At which pressure does the mean nearest-neighbour distance of Li2S (antifluorite) reach 2.2734 Å, within 0.0100 Å? Calculations with PBEsol in Quantum ESPRESSO 7.5 are used to answer this question. Calculations are available only at the following settings: 0, 5, 10, 15 and 20 GPa.

At 0 GPa, the starting point, the calculation returns 2.4488 Å. It is well established that pressure usually brings the atoms closer together. As the current result was too high, the setting 5 GPa was the sensible next choice, and it returned 2.3698 Å.

A straight line through the previous two results meets the target at approximately 11.1 GPa. Running at the nearest available setting, 10 GPa, gives 2.3132 Å. Drawing a straight line through the last two points places the target near 13.5 GPa. The run is made at 15 GPa, the nearest possible setting, and returns 2.2688 Å. The result falls within the tolerance, which concludes the search.